The question is which of 11 crystals that contain mercury has a volume per atom within 0.300 Å³ of 23.571 Å³. Calculations with PET-OMat-S in UPET are made for one candidate after another.

The candidates and their known mean atomic masses are listed below.

```
candidate	structure	mean atomic mass (u)
ZnHg3S4	P-43m	99.42
ZnHg2TeSe2	P-3m1	125.35
CdHg5Te2Se2S2	C2	132.72
Hg3TeS2	P3m1	132.25
ZnHg8Te6S3	P31m	140.66
Al2HgS4	I-4	54.68
Hg4TeSeS2	Amm2	134.13
NaHg	Cmcm	111.79
Zn2HgPbTe4	Cm	131.12
MgHgTeSe	Pmm2	107.87
NaSc3HgSbAs3	R3m	78.33
```

The choice of candidates rests on earlier results for crystals that contain mercury. In these, the volume per atom is mostly larger where the mean atomic mass is higher. The first candidate is ZnHg3S4. Its volume per atom comes out as 25.106 Å³. The result is above the target. The next candidate, NaSc3HgSbAs3, has a lower mean atomic mass of 78.33 u and gives 29.076 Å³. The rule of thumb fails for NaSc3HgSbAs3, whose result moved away from the target. The mean atomic mass does not determine everything. Since the result lies above the target, a crystal with a lower mean atomic mass is taken next: Al2HgS4, at 54.68 u, which gives 23.371 Å³. With this result, the target of 23.571 Å³ is met within the tolerance. The crystal sought has thus been found.